Which of 12 crystals that contain bismuth has a minimum optical phonon frequency of 49.38 cm⁻¹, within 2.00 cm⁻¹? The minimum optical phonon frequency is calculated with PBEsol in VASP, one candidate at a time. Earlier calculations supply the following values of bulk modulus:

<table>
<tr><th>candidate</th><th>structure</th><th>bulk modulus (GPa)</th></tr>
<tr><td>BaMg2Bi2</td><td>P-3m1</td><td>35.4</td></tr>
<tr><td>HfRhBi</td><td>half-Heusler</td><td>141.3</td></tr>
<tr><td>NaBiS2</td><td>R-3m</td><td>44.1</td></tr>
<tr><td>Bi2SO2</td><td>P-3m1</td><td>106.8</td></tr>
<tr><td>Al2GaBi3</td><td>Imm2</td><td>42.7</td></tr>
<tr><td>K2TaBiO6</td><td>Fm-3m</td><td>151.8</td></tr>
<tr><td>LaPtBi</td><td>half-Heusler</td><td>89.0</td></tr>
<tr><td>Sr2Bi</td><td>I4/mmm</td><td>27.3</td></tr>
<tr><td>CaMg2BiAs</td><td>P3m1</td><td>44.6</td></tr>
<tr><td>ScGaBi2O6</td><td>R-3</td><td>114.9</td></tr>
<tr><td>LuBi2IO4</td><td>P4/mmm</td><td>76.2</td></tr>
<tr><td>In3BiO6</td><td>R3</td><td>145.6</td></tr>
</table>

For crystals that contain bismuth, earlier results link a higher bulk modulus to a higher minimum optical phonon frequency in most cases, which guides the choice of candidate. Calculated first, HfRhBi gives 137.59 cm⁻¹. This is more than the target, which points toward a lower bulk modulus. Sr2Bi, with 27.3 GPa, gives 46.73 cm⁻¹. Linear estimate from the last two results: a bulk modulus of about 30.6 GPa. Next is BaMg2Bi2, nearest at 35.4 GPa, giving 50.75 cm⁻¹. This crystal is the one looked for, found after three runs.